Adjusting the strain along [001] under uniaxial stress to reach a target minimum direct gap in Al2InSbAs2 (Imm2)

The task was to determine the strain along [001] under uniaxial stress that brings the minimum direct gap of Al2InSbAs2 (Imm2) to 0.50 eV within 0.01 eV. I used PBEsol in VASP for this. The calculations can only be carried out at -3, -2, -1 and 0 %, so the answer is limited to these settings.

The starting point was -1 %, where the result was 0.47 eV. This value is too low. As one run does not show which way to go, I tried -2 % next, which gave 0.50 eV. As this is within the tolerance, no further runs were needed. The search took two runs in total.